At which share of Se replaced by O does the mean nearest-neighbour distance of ZnSe (zinc blende) reach 1.98 Å, within 0.02 Å? This is determined here through PBEsol calculations in VASP 6.6.1. Calculations are available only at the following settings: 0, 25, 50, 75 and 100 %.

At 50 %, the initial calculation yields 2.13 Å. The first value lies above the target. To determine which way to proceed, a second calculation is made at 25 %, giving 2.19 Å. Since the previous step was in the wrong direction, the search turns to 75 %. The result is 2.06 Å. Moving further in the same direction, the next run is made at 100 %, with the result 1.97 Å. This lies within the tolerance, and the search ends here. By interpolation, a value of precisely 1.98 Å corresponds to roughly 97.2 %.

All runs are summarised in the following table in chronological order.

\begin{tabular}{lr}
\hline
share replaced (\%) & mean nearest-neighbour distance (Å) \\
\hline
50 & 2.13 \\
25 & 2.19 \\
75 & 2.06 \\
100 & 1.97 \\
\hline
\end{tabular}